## Density of TiVN2 (Pmm2) as a function of biaxial strain in the (010) plane

Using LAK in VASP, runs at several settings of the biaxial strain in the (010) plane are made until the density of TiVN2 (Pmm2) lies within 0.010 g/cm³ of 5.503 g/cm³. The available settings are limited to -1, 0, +1 and +2 %.

At 0 %, the first run yields 5.592 g/cm³. The value so far is too high. Since stretching a crystal usually lowers its density, the next setting is +2 %, which gives 5.428 g/cm³. Drawing a straight line through the last two results gives about +1.1 % for the target. We use +1 %, the nearest available setting, and obtain 5.508 g/cm³. This meets the target of 5.503 g/cm³ within the tolerance, and no further runs are needed.